Target: a mean nearest-neighbour distance of 2.260 Å for Mn2P (I4/mcm), to within 0.001 Å, by varying the shear strain between [001] and [110]. Calculations were done with MS-PBEl in VASP 6.6.1. Only 0, +1.2, +2.4 and +3.6 % can be used as settings for the runs.

The first run, at +3.6 %, gives 2.234 Å. Starting from an extreme setting gave a value below the target. That leaves only the settings on one side, and +2.4 % comes next, at 2.242 Å. From the last two runs, a linear estimate gives roughly -0.3 %. The run at 0 %, the closest available, yields 2.260 Å. Close enough to 2.260 Å, so the search is complete.